The volume per atom of Na3VO4 (I-42m) is to be brought to 15.378 Å³, within 0.020 Å³, by choosing the biaxial strain in the (001) plane. Each run is a PBE calculation in the unnamed plane-wave code. The runs are restricted to 0, +0.8, +1.6 and +2.4 %, and no other settings are available.

The first run, at +1.6 %, gives 15.494 Å³. At present the value is too high. It is known that stretching a crystal usually gives it more volume, so the search moves to +0.8 %. This gives 15.417 Å³. Continuing in the same direction, at 0 % the result is 15.328 Å³. So no available setting reaches 15.378 Å³ within the tolerance: 0 % and +0.8 % are neighbours whose results lie on either side of it. We settle on +0.8 %, the closer of the two, with 15.417 Å³. By linear interpolation the target corresponds to about +0.45 %.